## Screening crystals of space group R-3m for a target maximum zone-centre phonon frequency without LO shift

The search looked for a maximum zone-centre phonon frequency without LO shift of 779.20 cm⁻¹, within 20.00 cm⁻¹, among 11 crystals of space group R-3m. Each candidate was calculated in turn in VASP 6.6.1 at the PBE level.

Earlier calculations had given the volume per atom for each candidate, listed in the table below.

```json
[
  {"candidate": "Mg3ZnSi2O8", "volume per atom (Å³)": 9.7},
  {"candidate": "KYF4", "volume per atom (Å³)": 16.5},
  {"candidate": "CsRbH2", "volume per atom (Å³)": 30.4},
  {"candidate": "AlAu", "volume per atom (Å³)": 17.4},
  {"candidate": "K2Sn2O3", "volume per atom (Å³)": 22.5},
  {"candidate": "Hf5C2N3", "volume per atom (Å³)": 12.0},
  {"candidate": "AlCu", "volume per atom (Å³)": 13.8},
  {"candidate": "NaYbTe2", "volume per atom (Å³)": 31.3},
  {"candidate": "AlAg", "volume per atom (Å³)": 17.0},
  {"candidate": "LiAsO2", "volume per atom (Å³)": 10.9},
  {"candidate": "KLaCl4", "volume per atom (Å³)": 30.9}
]
```

Earlier results for crystals of space group R-3m showed that those with a larger volume per atom mostly had a lower maximum zone-centre phonon frequency without LO shift, and this guided the choice of candidates.

First, LiAsO2 was taken, giving a maximum zone-centre phonon frequency without LO shift of 456.62 cm⁻¹. To raise the value, Mg3ZnSi2O8 was calculated next, its volume per atom being 9.7 Å³ and thus smaller. The result was 793.04 cm⁻¹. The target was reached by Mg3ZnSi2O8, at 793.04 cm⁻¹.